Calculations with HSE06 in the unnamed code are used to find at which share of O replaced by S the gap between filled and empty levels of Al4CO4 (Cmc2_1) comes to 5.191 eV, within 0.100 eV. The available settings are 0, 3.12, 6.25 and 12.5 %. No other settings can be run.

A first calculation at 3.12 % yields 4.008 eV.

The value is below the target. To find the direction, we run at 12.5 % and get 2.984 eV.

We reverse direction and run at 0 %. The result is 5.183 eV.

The result meets the target of 5.191 eV within the tolerance. The search ends after three runs.